Search over strain along [110] under uniaxial stress for a wanted transverse strain of BaCaTi2O6 (P4/mmm)

For BaCaTi2O6 (P4/mmm), the strain along [110] under uniaxial stress was sought at which the transverse strain equals 0.24 %, within 0.02 %. The answer was obtained from PBEsol calculations in VASP. Runs can only be carried out at the following settings: -1, -0.5, +0.5 and +1 %.

A value of −0.24 % was obtained from the first run, at +1 %.

The run so far gave a value that is too low, and a crystal that is stretched in one direction usually shrinks across it. This points towards +0.5 %, which was run next and gave −0.12 %.

The last two runs, joined by a straight line, reach the target at about −1.00 %. The run at −1 %, the nearest available setting, gave 0.25 %.

The target of 0.24 % is met within the tolerance, so no further runs were needed.